### Selecting one of the crystals of three elements by cohesive energy

Which of 11 crystals of three elements has a cohesive energy of 4.297 eV/atom, within 0.100 eV/atom? I calculated the cohesive energy with r2SCAN in VASP, one candidate at a time. Before the calculations, the crystal structures had been relaxed with r2SCAN+D3(BJ).

The known mean atomic mass of the candidates is as follows.

```json
[
  {"candidate": "TeCO", "structure": "R3m", "mean atomic mass (u)": 51.9},
  {"candidate": "BiTeI", "structure": "P3m1", "mean atomic mass (u)": 154.5},
  {"candidate": "CSO", "structure": "R3m", "mean atomic mass (u)": 20.0},
  {"candidate": "SeCO", "structure": "R3m", "mean atomic mass (u)": 35.7},
  {"candidate": "SiSeS", "structure": "P2/m", "mean atomic mass (u)": 46.4},
  {"candidate": "SbTeI", "structure": "P3m1", "mean atomic mass (u)": 125.4},
  {"candidate": "SiTeS", "structure": "Ima2", "mean atomic mass (u)": 62.6},
  {"candidate": "PTeI", "structure": "P3m1", "mean atomic mass (u)": 95.2},
  {"candidate": "Si2TeS3", "structure": "Cm", "mean atomic mass (u)": 46.7},
  {"candidate": "AsTeI", "structure": "P3m1", "mean atomic mass (u)": 109.8},
  {"candidate": "SnSeS", "structure": "P2/m", "mean atomic mass (u)": 76.6}
]
```

I relied on a trend seen in earlier results for crystals of three elements: where the mean atomic mass is higher, the cohesive energy mostly falls.

1. The first candidate is PTeI, and its cohesive energy comes out as 2.226 eV/atom.
2. The result lies below the target, so the next candidate was CSO, with a lower mean atomic mass of 20.0 u. Its result is 4.986 eV/atom.
3. The linear estimate from the last two results is a mean atomic mass of about 38.8 u. Among the remaining crystals, SeCO with 35.7 u is nearest, and its result is 4.665 eV/atom.
4. A straight line through the last two results puts the target at a mean atomic mass of about 53.7 u. Of the remaining candidates, TeCO comes closest (51.9 u), and it gives 4.364 eV/atom.

So this is the crystal that the search was meant to find, reached after four runs.